Choosing among crystals that contain tin by their minimum direct gaps

Which of 15 crystals that contain tin has a minimum direct gap of 0.632 eV, within 0.100 eV? The minimum direct gap is calculated with r2SCAN in VASP, one candidate at a time.

Below, each candidate is listed with its mean atomic mass, which is known beforehand.

```
candidate          structure  mean atomic mass (u)
Li2MgSnS4                 Pc                  35.6
Si2Ge3Sn               I-4m2                  65.5
ZrTiSn2O6              Fm-3m                  47.3
ZrNiSn          half-Heusler                  89.5
K2SnI4BrCl              I4mm                  91.1
Sn9Pb3O16               C222                  69.5
Sn3Pb4Se7               R-3m                 124.1
NaSn2BiO6             P4/mmm                  56.5
Ba2TiSnO6              Fm-3m                  53.7
WSnO5                     Cc                  54.6
Si2Ge3Sn                  Cc                  65.5
HfSnO3      cubic perovskite                  69.0
Si3Ge5Sn2               Imm2                  68.5
CaSn2O5                 Cmcm                  44.7
SrSnO3                  Pnma                  50.9
```

In crystals that contain tin, as earlier results show, the minimum direct gap is mostly smaller where the mean atomic mass is higher. This points to which candidate to take. The first candidate is Si2Ge3Sn (Cc), with a minimum direct gap of 0.792 eV. Too high. A higher mean atomic mass should help, so the next candidate is Si3Ge5Sn2, with a mean atomic mass of 68.5 u. It gives 0.590 eV. Its value matches the target of 0.632 eV within the tolerance, and the search stops after two runs.